Finding the pressure at which RuO2 (rutile) reaches a wanted product of resistivity and mean free path

We look for the pressure at which RuO2 (rutile) has a product of resistivity and mean free path of 12.091 ×10⁻¹⁶ Ω m² (to within 0.005 ×10⁻¹⁶ Ω m²), using PBE in VASP. Runs can be performed at 0, 1.5, 3 and 4.5 GPa, but not at any intermediate setting.

The first calculation, at 4.5 GPa, yields 12.076 ×10⁻¹⁶ Ω m². Our first choice was an extreme setting, and its result was too low. All remaining candidates therefore lie on one side, and 3 GPa comes next, with a result of 12.088 ×10⁻¹⁶ Ω m². That result meets the target of 12.091 ×10⁻¹⁶ Ω m² within the tolerance, and we stop after two runs.